## Choosing the pressure that gives Pt (fcc) its target volume per atom

Find the pressure that brings the volume per atom of Pt (fcc) to 14.735 Å³ within 0.040 Å³. Calculations use rSCAN in GPAW. The runs are restricted to 0, 5, 10 and 15 GPa, and no other settings are available.

We start at 5 GPa and obtain 15.063 Å³. The current result is too high. Given that pressure lowers the volume per atom, 15 GPa is the sensible next choice, and it yields 14.593 Å³. A straight line through the two latest results meets the target near 12.0 GPa, so the next run is at 10 GPa: 14.816 Å³. So no available setting reaches 14.735 Å³ within the tolerance: 10 GPa and 15 GPa are neighbours whose results lie on either side of it. We settle on 10 GPa, the closer of the two, with 14.816 Å³. By linear interpolation the target corresponds to about 11.8 GPa.